Finding the strain along [110] under uniaxial stress at which Zr2SiGeO8 (I-4) reaches the wanted density

The task is to find the strain along [110] under uniaxial stress at which Zr2SiGeO8 (I-4) has a density of 5.489 g/cm³, within 0.005 g/cm³. I use MACE-MPA-0+D3(BJ) calculations in MACE for it. The available runs cover -2.4, -1.2, 0, +1.2 and +2.4 %, with nothing in between.

Starting at +2.4 %, I get a value of 5.422 g/cm³. At this point the result is too low, and stretching a crystal usually lowers its density. That points to 0 %, and the run there gives 5.468 g/cm³. Going by a straight line through the last two points, the target lies at about -1.1 %. So I take -1.2 %, the nearest setting, which gives 5.492 g/cm³. It falls within the tolerance, which ends the search after three runs.